Setting the biaxial strain in the (0001) plane to match a wanted strain normal to the plane for GaInSeS (P-6m2)

Goal of this workflow: a strain normal to the plane of -0.47 % (within 0.10 %) for GaInSeS (P-6m2), reached by adjusting the biaxial strain in the (0001) plane. Each run is an r2SCAN+D4 calculation in the unnamed plane-wave code. Only the following settings are available for runs: -1.5, -0.75, +0.75 and +1.5 %.

Our first setting is +1.5 %, which gives -1.05 %.

The result so far is too low. Since a crystal that is stretched in a plane usually gets thinner across it, the next run moves to -0.75 %, which gives 0.50 %.

A linear estimate from the last two runs suggests +0.66 %. The nearest setting on offer is +0.75 %, and it gives -0.52 %.

This meets the target within the tolerance. The search took three runs in total.

Every run so far appears in the table below, in the order in which it was made.

| strain (%) | normal strain (%) |
|---|---|
| 1.5 | -1.05 |
| -0.75 | 0.50 |
| 0.75 | -0.52 |